The task is to find a crystal with an ionisation energy of 5.304 eV, within 0.060 eV, among 9 films that contain sulfur. Each candidate is calculated separately with PW91 in PySCF 2.15.1. Before these calculations, the structures were relaxed with PBEsol. Previous calculations supply the band gap for all candidates. They are listed below.

| candidate | crystal structure | film | band gap (eV) |
|---|---|---|---|
| Cd2SeS(110) | – | 9 Å, S at the surface | 1.463 |
| Hg2SeS(11-20) | P3m1 | 4.3 Å | 1.667 |
| Ba3Pb2S5(110) | – | 11 Å, Pb at the surface | 0.585 |
| SnS(110) | rock salt | 8.1 Å | 0.887 |
| AlAgS2(110) | I-42d | 9.9 Å | 2.060 |
| HgS(110) | zinc blende | 6.2 Å | 0.978 |
| PbS(001) | rock salt | 11.8 Å | 1.233 |
| BaS(110) | – | 11 Å, Ba at the surface | 1.640 |
| CdS(110) | zinc blende | 10.3 Å | 1.648 |

The choice is guided by a trend seen in earlier results for films that contain sulfur. In these, the ionisation energy is mostly higher where the band gap is larger.

We begin with CdS(110), which gives 5.984 eV. The value lies above the target. A smaller band gap is called for, and PbS(001), at 1.233 eV, gives 4.394 eV. The last two results define a straight line. It reaches the target at a band gap of roughly 1.471 eV, so Cd2SeS(110), at 1.463 eV, is next. Its value is 5.819 eV. After three runs, the search has not found the wanted crystal. The results and the guiding rule place its band gap between 1.233 eV and 1.463 eV, with 5.304 eV as the aim. No untried candidate falls in this interval. The nearest value came from Cd2SeS(110), with 5.819 eV.